The question is which of these 12 films with (11-20) faces that contain sulfur has an ionisation energy of 5.991 eV, within 0.060 eV. The ionisation energy is calculated with PBEsol in Quantum ESPRESSO 7.5, one candidate at a time.

The table lists the band gap for each candidate, as obtained in earlier calculations.

```json
[
  {"candidate": "MgCdSeS(11-20)", "crystal structure": "P3m1", "film": "4.2 Å", "band gap (eV)": 2.77},
  {"candidate": "MnHgSeS(11-20)", "crystal structure": "P3m1", "film": "6.2 Å", "band gap (eV)": 0.27},
  {"candidate": "MgZn2S3(11-20)", "crystal structure": "R3m", "film": "5.8 Å", "band gap (eV)": 2.88},
  {"candidate": "CdHgTeS(11-20)", "crystal structure": "P3m1", "film": "6.6 Å", "band gap (eV)": 1.33},
  {"candidate": "Pb3TeSeS(11-20)", "crystal structure": "P3m1", "film": "10.9 Å", "band gap (eV)": 0.59},
  {"candidate": "Pb5Se2S3(11-20)", "crystal structure": "R-3m", "film": "4.2 Å", "band gap (eV)": 1.65},
  {"candidate": "ZnCdSeS(11-20)", "crystal structure": "P3m1", "film": "8.1 Å", "band gap (eV)": 1.93},
  {"candidate": "Mn2SeS(11-20)", "crystal structure": "P3m1", "film": "4.0 Å", "band gap (eV)": 0.27},
  {"candidate": "InTlS2(11-20)", "crystal structure": "P6_3/mmc", "film": "5.7 Å", "band gap (eV)": 1.04},
  {"candidate": "Mg3Hg2SeS4(11-20)", "crystal structure": "R3m", "film": "8.2 Å", "band gap (eV)": 1.54},
  {"candidate": "Mg2Zn3Se2S3(11-20)", "crystal structure": "R3m", "film": "3.9 Å", "band gap (eV)": 2.91},
  {"candidate": "Mg3ZnS4(11-20)", "crystal structure": "R-3m", "film": "3.6 Å", "band gap (eV)": 3.15}
]
```

The choice follows a trend seen in earlier results for films with (11-20) faces that contain sulfur: those with a larger band gap mostly have a higher ionisation energy as well.

1. Starting with Mg3Hg2SeS4(11-20), the calculated ionisation energy is 5.763 eV.
2. Since the value falls short, a candidate with a larger band gap comes next. That is ZnCdSeS(11-20) (1.93 eV), which gives 5.986 eV.

The value is acceptably close to 5.991 eV, which makes this crystal the answer.